This entry determines the biaxial strain in the (0001) plane at which Zn2Cd2Te3Se (R3m) attains a volume per atom of 29.082 Å³, within a tolerance of 0.070 Å³. The calculations use Stillinger-Weber and were run in LAMMPS. Only the settings -3.6, -2.4, -1.2 and 0 % are accessible to calculation.

The search begins at 0 %, where the value obtained is 29.558 Å³. The value obtained so far is too high. Since stretching a crystal usually gives it more volume, the next run is made at -1.2 %, which gives 29.116 Å³. It agrees with the target of 29.082 Å³ within the tolerance, which concludes the search.